Goal: find the share of O replaced by Ge that gives SnO2 (rutile) a reflectance at 589 nm of 14.7 %, to within 1.0 %. Each run is a PBEsol calculation in VASP 6.6.1. The available settings are 0, 6.25, 12.5 and 25 %. No other settings can be run.

A first calculation at 25 % returns 36.5 %. After a first run at the end of the range that came out too high, only one direction is left. 12.5 % gives 21.6 %. From the last two runs, a straight line hits the target at roughly 6.7 %. At 6.25 %, the closest setting, the result is 18.5 %. Still short of the target. We go on to 0 %, which gives 15.2 %. That matches 14.7 % within the tolerance, and the search is done.

The following table gives every run in sequence.

| share replaced (%) | reflectance at 589 nm (%) |
|---|---|
| 25 | 36.5 |
| 12.5 | 21.6 |
| 6.25 | 18.5 |
| 0 | 15.2 |